Step by step: reaching a chosen lattice parameter a in SiGe (zinc blende) by changing the share of Si replaced by Ga

Using MACE-MPA-0 in MACE, we calculate the lattice parameter a of SiGe (zinc blende) at several settings of the share of Si replaced by Ga, looking for the one that gives 5.588 Å within 0.001 Å. Runs are available at 0, 3.7, 6.25 and 12.5 % and at no other settings.

The first run, at 3.7 %, gives 5.585 Å.
We are below the target, so we need a second point to see the trend. At 12.5 % we get 5.599 Å.
From a linear estimate through the last two runs we get about 5.6 %, so we run at the nearest available setting, 6.25 %. It gives 5.588 Å.
That is within the tolerance, and no further runs are needed.

It helps to collect all the runs in one place, so the table below gives them in the order they were made.

```
share replaced (%)  a (Å)
3.7                 5.585
12.5                5.599
6.25                5.588
```